# Determination of the biaxial strain in the (001) plane at which Ta2NbVS8 (Pmmm) attains a specified volume per atom

At which biaxial strain in the (001) plane does the volume per atom of Ta2NbVS8 (Pmmm) come to 19.50 Å³, to within 0.07 Å³? This is answered here by PET-OMat-S calculations using UPET. Runs are limited to the following settings: -3, -2, -1 and 0 %.

The search is begun at 0 %, where 20.06 Å³ is found. Because stretching a crystal usually gives it more volume, a value that is too high indicates on which side the search should continue. Accordingly, -2 % is tried next, and 19.35 Å³ is obtained. Between -2 % and 0 % the target must be crossed, so -1 % is taken next, with the result 19.72 Å³. No available setting gives a result within the tolerance. The target of 19.50 Å³ lies between the results for -2 % and -1 %, which are neighbouring settings, but neither result is close enough. The closest is obtained at -2 %, with 19.35 Å³. A straight line between the two results reaches the target at about -1.6 %.